Calculations with r2SCAN+D3(BJ) in VASP 6.6.1 are used to find, among 8 sheets that contain niobium, a crystal whose work function equals 4.4 eV to within 0.1 eV. Only one candidate is calculated at a time.

The candidates are listed below together with their mean nearest-neighbour distance, taken from earlier calculations.

| candidate | form | mean nearest-neighbour distance (Å) |
|---|---|---|
| NbMoSe4 | single layer | 2.550 |
| NbSnS4 | single layer | 2.498 |
| NbW3S8 | 2 layers | 2.410 |
| NbSe2 | 4 layers | 2.597 |
| Nb2PdS6 | single layer | 2.400 |
| NbS2 | 5 layers | 2.470 |
| TiNbSe | single layer | 2.656 |
| NbMoS4 | single layer | 2.421 |

Among sheets that contain niobium, earlier results indicate that the work function is mostly smaller where the mean nearest-neighbour distance is larger. This trend was used in selecting candidates.

For NbSe2, the first candidate, the work function is calculated to be 5.7 eV. Since the value is too high, the search moves to a larger mean nearest-neighbour distance. For TiNbSe, with 2.656 Å, 4.4 eV is obtained. This is within the tolerance of the target, 4.4 eV, and this crystal is therefore identified as the one sought. The search ended after two runs.